Determination of the biaxial strain in the plane normal to [111] at which Mg2Si (Fm-3m) attains a target volume per atom

It was to be determined at which biaxial strain in the plane normal to [111] the volume per atom of Mg2Si (Fm-3m) comes to 20.36 Å³ within 0.02 Å³. Calculations were performed with the unnamed code at the r2SCAN level. The accessible settings are restricted to -2.74, -2.56, -1.08 and 0 %, and no runs are possible at any other value.

The starting point was 0 %, for which 21.22 Å³ was found. So far the result is too high. It is known that stretching a crystal usually gives it more volume. Accordingly, -2.56 % is chosen as the next setting, and 20.36 Å³ is obtained. The tolerance is met, and the search is concluded with two runs in total.